This protocol describes a search through 16 crystals that contain oxygen for an effective electron mass of 0.51 mₑ, within 0.02 mₑ. The candidates are calculated one by one with FLEUR MaX-R8.1 at the PBEsol level. Before these calculations, all structures were relaxed with HSE06.

The following table gives, for each candidate, the band gap as found in earlier calculations.

```
candidate,structure,band gap (eV)
SrSnO3,I4/mcm,1.9
LaGaO3,cubic perovskite,3.3
LiInO2,R-3m,2.4
ZnO,rock salt,0.9
ScTaSn2O6,Fm-3m,1.8
LiGaO2,R-3m,2.8
CaO,rock salt,3.5
SrCaO2,P-3m1,3.0
AlCuO2,R-3m,1.9
HfO2,P4_2/nmc,4.6
LaYGa2O6,R32,3.9
YBiO3,P3m1,2.6
LuMgNO,P4/mmm,0.8
LuGaO3,cubic perovskite,3.0
YMgNO,P4/mmm,1.0
Lu2CdSiO6,R-3,3.1
```

Earlier results for crystals that contain oxygen show that those with a larger band gap mostly have a larger effective electron mass. This guides the choice of the next candidate. For HfO2, the first candidate, the effective electron mass is 0.87 mₑ. Too high. The next candidate should have a smaller band gap, so we take YBiO3, whose band gap is 2.6 eV. Result: 0.52 mₑ. The search is complete: this is the crystal we were after, found after two runs.